**A target density among crystals of space group I-4**

The search looks among 9 crystals of space group I-4 for one with a density of 5.1 g/cm³, within 0.1 g/cm³. Each candidate is calculated in turn with PBE+D3 in SIESTA.

The table lists the candidates with their known mean atomic mass.

```
candidate,mean atomic mass (u)
LiH2N,5.74
SiGe5Sn2,78.58
Ga5AsP4,54.74
Ga2CdS4,54.30
In5AsP4,77.29
AlGa4N5,37.59
Ga2CdTe4,108.89
AlGa4P5,46.07
Cu2HgSiSe4,83.96
```

The search was guided by earlier results for crystals of space group I-4. In these, the density is mostly higher where the mean atomic mass is higher.

Cu2HgSiSe4 is calculated first. Its density comes out as 6.0 g/cm³.

This is too high. A crystal with a lower mean atomic mass is next. This is Ga5AsP4, with a mean atomic mass of 54.74 u. It gives 4.2 g/cm³.

A linear estimate from the last two results gives a mean atomic mass of about 69.35 u. The closest remaining crystal is In5AsP4, at 77.29 u. Its result is 4.8 g/cm³.

A straight line through the two latest results points to a mean atomic mass near 88.57 u. SiGe5Sn2 has a mean atomic mass of 78.58 u, the closest among those left. The result is 4.9 g/cm³.

Of the values computed in four runs, the one for SiGe5Sn2 (4.9 g/cm³) came closest. By those results and the search rule, the wanted crystal should have a mean atomic mass between 78.58 u and 83.96 u. No untried candidate falls there, so the search ends without a result.